The aim was to find, among 13 films with (11-20) faces that contain nitrogen, a crystal whose electron affinity is 4.471 eV to within 0.100 eV. Each candidate was calculated separately using r2SCAN in VASP.

For each candidate, the mean nearest-neighbour distance from earlier calculations is as follows.

| candidate | crystal structure | film | mean nearest-neighbour distance (Å) |
|---|---|---|---|
| B2PN(11-20) | R3m | 10.1 Å | 1.641 |
| ZnGeN2(11-20) | R3m | 6.4 Å | 1.838 |
| ScAl2InN4(11-20) | P3m1 | 6.6 Å | 1.892 |
| GaBN2(11-20) | P3m1 | 5.7 Å | 1.555 |
| Ga2AsN(11-20) | P3m1 | 7.1 Å | 2.031 |
| ScBN2(11-20) | P3m1 | 6.1 Å | 1.613 |
| In3AsPN(11-20) | P3m1 | 6.0 Å | 2.345 |
| KNO3(11-20) | R3m | 5.5 Å | 1.552 |
| AlBN2(11-20) | P3m1 | 10.0 Å | 1.596 |
| InAlN2(11-20) | P3m1 | 8.3 Å | 1.943 |
| CdSiSbN(11-20) | P3m1 | 3.9 Å | 1.984 |
| NaCNO(11-20) | R3m | 5.2 Å | 1.473 |
| AlGaAsN(11-20) | R3m | 3.6 Å | 1.964 |

Earlier results for films with (11-20) faces that contain nitrogen show that those with a larger mean nearest-neighbour distance mostly also have a larger electron affinity, and this is used to guide the choice of candidates. Starting with KNO3(11-20), the result is 2.536 eV. That is too low, so the next candidate should have a larger mean nearest-neighbour distance: AlGaAsN(11-20), at 1.964 Å. It gave 3.340 eV. Since the result is below the target, I chose a crystal with a larger mean nearest-neighbour distance, namely Ga2AsN(11-20) (2.031 Å), which gave 4.305 eV. The value is too low. Moving to a larger mean nearest-neighbour distance, the next candidate was In3AsPN(11-20), with 2.345 Å, and it gave 4.449 eV. This is the crystal in question, and the search ends after four runs.